We sought the biaxial strain in the (100) plane at which the density of Si3Ge3N8 (Imm2) reaches 5.122 g/cm³ to within 0.010 g/cm³, using MACE-MPA-0 calculations in MACE. Runs are available at 0, +0.75, +1.5 and +2.25 % and at no other settings.

The first calculation, at 0 %, gave 5.316 g/cm³. It is known that stretching a crystal usually lowers its density. With the current value too high, the search moved to +0.75 %, where the result was 5.248 g/cm³. A linear estimate based on the last two runs places the target near +2.14 %. We therefore calculated at +2.25 %, the closest available setting, and obtained 5.117 g/cm³. With this value inside the tolerance, the search was concluded.